Finding the pressure that gives NaHF2 (R-3m) a chosen density

The goal is to find the pressure that gives NaHF2 (R-3m) a density of 2.456 g/cm³, within 0.020 g/cm³. Calculations with PBEsol in SIESTA are used for this. We were limited to runs at 0, 2, 4 and 6 GPa.

The first calculation is at 0 GPa. The result is 2.132 g/cm³. So far the result is too low. Since pressure raises the density, the next setting should be 4 GPa. The run with 4 GPa gives 2.369 g/cm³.

A straight line through the last two runs reaches the target at about 5.5 GPa. The nearest available setting is 6 GPa. It gives 2.467 g/cm³. This is within the tolerance. The search is complete.